Among films that contain zinc, one with the right ionisation energy

One by one, 14 films that contain zinc can be calculated with r2SCAN in VASP. The question is which of them has an ionisation energy of 6.5 eV, within 0.1 eV. Each candidate's band gap has been calculated before. The values are as follows.

```
candidate         crystal structure    film  band gap (eV)
Zn4TeSe2S(100)                I-42m  11.4 Å           1.04
ZnInAgTe3(010)                   Cm   8.9 Å           1.57
CaZnBiF(100)                 P4/nmm   8.4 Å           0.36
Zn2CdS3(100)                 Cmc2_1  17.8 Å           2.56
ZnHgSeS(11-20)                 P3m1   8.1 Å           1.74
CaZnO2(11-20)                  R-3m   6.4 Å           1.96
Zn2BeS3(11-20)                 P3m1   7.3 Å           3.56
ZnHgSe2(11-20)                  R3m   4.1 Å           1.98
ZnCd2Se2S(100)                I-4m2   4.2 Å           2.38
Zn2CdHg2Te5(010)               Imm2   6.7 Å           1.30
CaZn2Sb2(10-11)               P-3m1  10.2 Å           0.69
Sr4MgZnN4(100)                 Cmmm  10.8 Å           0.52
Zn2CdSeS2(100)                I-4m2   4.0 Å           2.66
Mg3ZnCd2Te6(010)                 Cm  20.4 Å           2.13
```

Earlier results for films that contain zinc show that those with a larger band gap mostly have a higher ionisation energy. This guides the choice of the next candidate. Calculated first, CaZn2Sb2(10-11) yields an ionisation energy of 4.1 eV. Since the result is too low, the search turns to Zn2CdSeS2(100), whose band gap is larger at 2.66 eV. Its result is 6.0 eV. A straight-line estimate from the last two runs calls for a band gap of around 3.18 eV. Next comes Zn2BeS3(11-20), the nearest remaining candidate at 3.56 eV, which gives 6.5 eV. This is the crystal the search was looking for, found after three runs.